The task is to find which of 12 crystals of two elements has an effective electron mass of 0.33 mₑ, within 0.03 mₑ. We calculate the effective electron mass for one candidate at a time with HSE06+D3 in VASP 6.6.1.

The table below lists the band gap of each candidate, taken from earlier calculations.

| candidate | structure | band gap (eV) |
|---|---|---|
| CO2 | Pbcn | 8.348 |
| SnS2 | P6_3mc | 2.354 |
| GeS2 | P2_1/c | 3.703 |
| MgCl2 | R-3m | 7.050 |
| RuO4 | C2/c | 3.879 |
| SnSe2 | P6_3mc | 1.258 |
| SiS2 | P2_1/c | 4.319 |
| SnS2 | P2_1/c | 3.054 |
| SiS2 | CdI2 type | 2.260 |
| HgI | I4/mmm | 2.561 |
| GaSe | P-6m2 | 1.909 |
| As2Se3 | C2/m | 1.039 |

For crystals of two elements, earlier results suggest that the band gap and the effective electron mass rise together: a larger band gap mostly means a larger effective electron mass. The choice of candidate follows this rule. The search begins with HgI. Its effective electron mass is 0.21 mₑ. Since the result is too low, the next candidate should have a larger band gap. We take SnS2 (P2_1/c) (3.054 eV) and get 0.35 mₑ. This is the crystal we were looking for, so the search stops here.